This search looks for the biaxial strain in the (001) plane that gives AlNi (CsCl type) a mean nearest-neighbour distance of 2.4869 Å, to within 0.0010 Å. Each run is a PBEsol calculation in the unnamed plane-wave code. The possible settings are -1.5, -0.75, 0, +0.75 and +1.5 %. Values between them were not calculated.

The first run is made at 0 %. The result is 2.4783 Å. The result so far was too low. Since stretching a crystal usually moves its atoms apart, the next run used +0.75 %. It gave 2.4843 Å. The last step went the right way but not far enough. The next run is at +1.5 %, further on. It gives 2.4904 Å. Neither +0.75 % nor +1.5 % gives a result within the tolerance, although the target of 2.4869 Å lies between them. They are neighbouring settings. The closer value, 2.4843 Å, belongs to +0.75 %. A straight line between the two results reaches the target at about +1.07 %.